Our target is a density of 8.6 g/cm³ for MgAg (CsCl type), with a tolerance of 0.2 g/cm³. The quantity to vary is the share of Mg replaced by Cd. Calculations are done with PET-MAD-S 1.6 in UPET 0.3.1. Only the settings 0, 33.3, 66.7 and 100 % are available for the calculations.

A first calculation at 100 % yields 9.7 g/cm³. The first setting lies at the end of the range. Its value is too high. So the search continues on the one side that is left, with 33.3 %. This gives 7.4 g/cm³. The linear estimate is 68 %. Of the available settings, 66.7 % is nearest. It yields 8.6 g/cm³. This is within the tolerance. The search ends here.